# Setting the lattice parameter a of Ba2NbInO6 (P4/mmm): a search over pressure

Ba2NbInO6 (P4/mmm): the pressure is sought at which the lattice parameter a equals 4.0874 Å within 0.0020 Å. Runs use PBEsol in GPAW. The available settings are limited to 0, 1.5, 3 and 4.5 GPa.

Run 1 at 0 GPa yields 4.1228 Å. Pressure usually shortens the lattice parameters. With the value too high, the next run uses 1.5 GPa and gives 4.1105 Å. From a straight line through the two latest results, the target is expected near 4.3 GPa. At 4.5 GPa, the nearest setting available, the result is 4.0870 Å. The target was 4.0874 Å. This result is within tolerance, and the search stops here.

Runs, in order of execution:

| pressure (GPa) | a (Å) |
|---|---|
| 0 | 4.1228 |
| 1.5 | 4.1105 |
| 4.5 | 4.0870 |